The task is to find, among 13 crystals that contain oxygen, one with a minimum direct gap within 0.10 eV of 0.44 eV. Each candidate requires a separate LDA calculation in SIESTA. The geometries were taken from a prior relaxation with PBE+D3(BJ).

The mean atomic mass of each candidate is already known and is listed below.

| candidate | structure | mean atomic mass (u) |
|---|---|---|
| KYTaBiO6 | P4mm | 61.4 |
| ZrHfGe2O8 | Pmm2 | 45.2 |
| In2O3 | Fdd2 | 55.5 |
| KYScTaO6 | P4mm | 45.0 |
| BPO4 | I222 | 17.6 |
| ZrSiGe2O8 | Pmm2 | 32.7 |
| InAuP2O6 | C2 | 47.0 |
| Al2SbPO8 | P222 | 27.9 |
| ZnAl2SiO6 | P-3m1 | 24.3 |
| Al2AsPO8 | P222 | 24.0 |
| Al2BiPO8 | P222 | 35.2 |
| HfTi2GeO8 | Pmm2 | 39.6 |
| MgSnO2 | Imma | 43.8 |

For crystals that contain oxygen, earlier results indicate that the minimum direct gap is mostly smaller where the mean atomic mass is higher. The search uses this as a guide.

1. Calculation begins with ZrHfGe2O8, which gives 0.89 eV.
2. Too high. Next: In2O3, with a higher mean atomic mass (55.5 u). Result: 0.42 eV.

The tolerance is met, and this crystal is the one looked for. The search took two runs.